Suppose we need the mean nearest-neighbour distance of PtRu3 (P-6m2) to be 2.6367 Å, within 0.0010 Å. We find the biaxial strain in the (0001) plane that achieves this by calculating with PBEsol in VASP 6.6.1 at one setting after another. The available settings are -1.5, -1, -0.5 and 0 %. Any answer therefore has to be one of these values.

We begin at 0 % and obtain 2.6389 Å.

The result so far is too high. Since stretching a crystal usually moves its atoms apart, the next setting should lie on the side that corrects this, so we ran -0.5 %, which gave 2.6335 Å. The search ends without a setting that meets the target. The target of 2.6367 Å lies between the results for -0.5 % and 0 %, which are neighbouring settings, but neither result is within the tolerance. The closer of the two is 0 %, with 2.6389 Å. A straight line between the two results reaches the target at about -0.20 %.